The aim is to find, among 12 crystals of the Cu3Au type, one with a density of 9.47 g/cm³ to within 0.60 g/cm³. I compute the density for one candidate at a time using PBE in ABINIT.

The mean atomic mass is already known for every candidate and is listed below.

```
candidate  mean atomic mass (u)
Cu3Pd                     74.26
ScGa3                     63.53
AlPt3                    153.06
AuPt3                    195.55
Cu3Pt                     96.43
Fe3Si                     48.91
InPt3                    175.01
ZrAl3                     43.04
Fe3Ge                     60.04
Au3Pt                    196.50
ScIn3                     97.35
ScAl3                     31.48
```

Earlier results for crystals of the Cu3Au type show that those with a higher mean atomic mass mostly have a higher density. I use this trend to guide the choice of the next candidate. I start with AuPt3, whose density comes out as 20.11 g/cm³. With the result above the target, I move to Cu3Pt, whose mean atomic mass of 96.43 u is lower. The calculation gives 12.36 g/cm³. The last two results, joined by a straight line, place the target at a mean atomic mass of roughly 59.47 u. I take Fe3Ge, whose mean atomic mass of 60.04 u is closest, and obtain 8.18 g/cm³. A linear estimate from the last two points gives a mean atomic mass of about 71.27 u. I therefore calculate Cu3Pd, with 74.26 u the closest remaining, and get 9.58 g/cm³. This crystal is the one sought, as its value is close enough to 9.47 g/cm³ to meet the tolerance.